Which pressure gives GeSb2S4 (R3m) a density of 4.85 g/cm³, within 0.03 g/cm³? Runs with rVV10 in Quantum ESPRESSO 7.5 settle the question. Calculations are available only at the following settings: 0, 1.5, 3 and 6 GPa.

A first run is made at 0 GPa. It gives 4.35 g/cm³. The value so far is too low. Since pressure raises the density, the next run uses 1.5 GPa, which gives 4.50 g/cm³. A straight line through the two latest runs gives about 5.0 GPa. Rounded to the nearest setting, 6 GPa, the run yields 4.85 g/cm³. This is within the tolerance, which ends the search after three runs.